Finding the biaxial strain in the (001) plane that gives TiNb2WO8 (Pm) a chosen volume per atom

Which biaxial strain in the (001) plane yields a volume per atom of 11.99 Å³ (within 0.01 Å³) for TiNb2WO8 (Pm)? We answer with MACE-MPA-0 calculations in MACE. Only -0.8, 0, +0.8 and +1.6 % are available as settings for the runs.

At +1.6 %, the first calculation yields 12.13 Å³. We know that stretching a crystal usually gives it more volume. With the current value too high, this points to +0.8 %, which yields 12.06 Å³.

The linear estimate from the last two runs points to about 0.00 %. We run at 0 %, the closest available setting, and obtain 12.00 Å³. This matches the target 11.99 Å³ within the tolerance, so no further run is needed. The search uses three runs.

Here are all the runs from the steps above, listed in the order in which they run.

```
strain (%),volume per atom (Å³)
1.6,12.13
0.8,12.06
0,12.00
```